I want to find the share of Hf replaced by Zr at which HfSe3 (P2_1/m) has a mean nearest-neighbour distance of 2.5192 Å, within 0.0004 Å. For this I use HSE06+D3 in VASP. Runs are possible at 0, 25, 50, 75 and 100 %, and at no other settings.

I begin at 75 %, which gives 2.5230 Å. So far the result is too high, but one point alone does not show the direction. At 25 % I obtain 2.5181 Å.

With the target somewhere between the results at 25 % and 75 %, I choose 50 % next. There I get 2.5191 Å. That is within the tolerance, so I stop here.